This search targets a mean nearest-neighbour distance of 2.7331 Å (within 0.0020 Å) for Zr3Te2S (R32), varying the thickness of a film with (10-10) faces. All runs use SevenNet-l3i5 in SevenNet. Runs can be performed at 3.7, 5.5, 7.4 and 9.2 Å, but not at any intermediate setting.

We start at 3.7 Å, which gives 2.6858 Å. The first run used an end setting of the range and gave a value that is too low, so only settings on one side remain. We therefore continue with 7.4 Å, which gives 2.7142 Å.

The trend is right but the step was too short, so we run at 9.2 Å and get 2.7343 Å. This meets the target: at 9.2 Å, the result is 2.7343 Å, after three runs.